Screening crystals of space group Imm2 for a target bulk modulus

Which of 13 crystals of space group Imm2 has a bulk modulus of 54.9 GPa, within 1.0 GPa? The bulk modulus is calculated with Stillinger-Weber in LAMMPS, one candidate at a time. From earlier calculations we know the mean nearest-neighbour distance of each candidate. These values are collected below.

```
candidate	mean nearest-neighbour distance (Å)
Zn2Hg3Te4Se	2.64
CdHg4Te5	2.80
Cd2HgSeS2	2.55
ZnCd2Hg2Se5	2.58
Zn3SeS2	2.37
Cd5Te4Se	2.73
ZnCd2Se3	2.52
Zn7Se6S	2.43
Zn3Hg2SeS4	2.41
Zn3TeSe2	2.49
Zn5Te4Se	2.57
CdHg2Se2S	2.57
ZnCd2S3	2.41
```

Earlier results for crystals of space group Imm2 show that those with a larger mean nearest-neighbour distance mostly have a lower bulk modulus. This guides the choice.

1. First, CdHg2Se2S is calculated. The result is 56.0 GPa.
2. The value exceeds the target, which points to a crystal with a larger mean nearest-neighbour distance. ZnCd2Hg2Se5 has 2.58 Å, and its calculation gives 55.0 GPa.

Since this result lies within the tolerance, this crystal is the one sought.